Target: a band gap of 0.406 eV for CaMg2Sb2 (P-3m1), within 0.020 eV, set by biaxial strain in the (0001) plane. Runs use WC in FLEUR. Geometries come from a prior relaxation with PBEsol. Runs can be performed at 0, +1, +2 and +3 % and at no other setting.

The search begins at 0 %, giving 0.712 eV. The first run used an extreme setting and gave a value that is too high, which leaves settings on one side only. The next is +1 %, giving 0.605 eV. A straight line through the last two runs reaches the target at about +2.9 %. The nearest available setting, +3 %, gives 0.410 eV. The target 0.406 eV is met within the tolerance, which ends the search after three runs.